This section asks one question. What share of Zn replaced by Mg gives ZnO (rock salt) a transverse speed of sound of 3.60 km/s, within 0.10 km/s? Runs with MACE-MPA-0 in MACE 0.3.16 settle it. The available settings are 0, 25, 50, 75 and 100 %. No others can be used.

First, a run at 50 %. It gives 4.14 km/s.

This is too high. One run does not show which way to go. So a second run is made at 25 %. It gives 3.60 km/s. This matches the target within the tolerance, so the search ends after two runs.